The aim is to find which of 9 sheets that contain tellurium has an interlayer binding energy of 0.41 J/m² to within 0.01 J/m². Candidates are taken one at a time and calculated with rev-vdW-DF2 in Quantum ESPRESSO 7.5.

The table below gives the layer spacing for each candidate, taken from earlier calculations.

```
candidate                              form  layer spacing (Å)
MoTeSe              turned 180°, Te over Se              7.425
PtTe                   parallel, Te over Te              7.543
CoTe2                  parallel, Te over Te              6.010
GaInTe2          parallel, Te over a hollow              8.662
SnTeS                  parallel, Te over Sn              6.370
MoTe2         turned 180°, Te over a hollow              7.266
WTe2                turned 180°, Te over Te              7.803
GeBi2Te4               parallel, Te over Te             14.924
PbBi2Te4   turned 180°, Te over a deeper Te             14.334
```

In sheets that contain tellurium, as earlier results show, the interlayer binding energy mostly decreases as the layer spacing becomes larger. This served as our guide in the search.

For PtTe, the first candidate, the calculated interlayer binding energy is 0.35 J/m². The last result falls short, so we go to CoTe2, where the layer spacing is smaller (6.010 Å). The calculation gives 0.42 J/m². That matches the target of 0.41 J/m², and the search stops after two runs.